# Finding the pressure that gives Cu2SiP2 (Pmmm) a specified lattice parameter a

For Cu2SiP2 (Pmmm), the pressure is sought at which the lattice parameter a equals 3.2371 Å within a tolerance of 0.0200 Å. The calculations are done with PBE in the unnamed code. Runs are possible at 0, 5, 10 and 20 GPa, and at no intermediate or other setting.

At 10 GPa, the first calculation yields 3.0930 Å. The current value is too low. It is known that pressure usually shortens the lattice parameters, so the search continues with 0 GPa, which yields 3.2760 Å. Since the results at 0 GPa and 10 GPa enclose the target, 5 GPa is chosen next, between the two. The result is 3.1766 Å. The search ends without a setting that reaches 3.2371 Å within the tolerance. Between the neighbouring settings 0 GPa and 5 GPa the target is crossed, but neither result is close enough. Of the two, 0 GPa comes closest with 3.2760 Å. Interpolating linearly gives about 2.0 GPa.

The table below summarises every run described so far, arranged in the order of execution.

```
pressure (GPa)   a (Å)
10              3.0930
0               3.2760
5               3.1766
```